This brief seeks the biaxial strain in the (001) plane that brings the density of InCuF4 (C2/m) to 5.197 g/cm³ within 0.008 g/cm³, using PBEsol in VASP 6.6.1. No settings other than -2.4, -1.6, -0.8 and 0 % are available for calculation.

At 0 %, the first result is 5.038 g/cm³. The value so far is too low. Since stretching a crystal usually lowers its density, the next setting is -0.8 %, which gives 5.090 g/cm³. From the last two runs, a linear estimate places the target at roughly -2.45 %. The run at -2.4 %, the nearest setting, yields 5.202 g/cm³. This is within the tolerance, so the search ends.